For ScN (rock salt), the aim is a Debye temperature of 947.8 K within 10.0 K, reached by varying the share of Sc replaced by Al. The runs use RPBE in VASP. Runs can be carried out at 0, 25, 50, 75 and 100 %, and at no other setting.

A first calculation at 75 % yields 1027.9 K.

To learn which way to move from a value above the target, a second calculation is carried out at 50 %. It gives 946.9 K.

This is within the tolerance, and the search ends after two runs.